## Locating the biaxial strain in the (0001) plane at which Zn3Cd5Se7S (R3m) reaches a target mean nearest-neighbour distance

For Zn3Cd5Se7S (R3m), we search for the biaxial strain in the (0001) plane that brings the mean nearest-neighbour distance to 2.5054 Å within 0.0010 Å. Each run is a PBEsol calculation in Quantum ESPRESSO 7.5. Only the settings -3.6, -2.4, -1.2 and 0 % can be computed, and the search is restricted to these values.

The first run, at 0 %, gives 2.5196 Å.

The result so far is too high, and stretching a crystal usually moves its atoms apart. On that basis the search continues with -2.4 %, which returns 2.5057 Å.

The search stops at -2.4 %, where the result of 2.5057 Å meets the target. It took two runs in all.